Adjustment of biaxial strain in the (001) plane to reach the required volume per atom of ReW2MoTe8 (Pm)

The task was to find the biaxial strain in the (001) plane at which the volume per atom of ReW2MoTe8 (Pm) reached 24.312 Å³, within 0.020 Å³. This was determined with PBE+D3(BJ) calculations in VASP. Runs were possible only at -1.6, -0.8, 0, +0.8 and +1.6 %.

The starting point was 0 %. The result was 24.597 Å³. Because stretching a crystal usually gives it more volume, and because the value so far was too high, the search continued with −0.8 %. This run gave 24.483 Å³. A straight-line estimate through the last two results gave roughly −2.00 %. Rounded to the nearest available setting, −1.6 %, this yielded 24.322 Å³. The result met the target of 24.312 Å³ within the tolerance, so no further runs were made.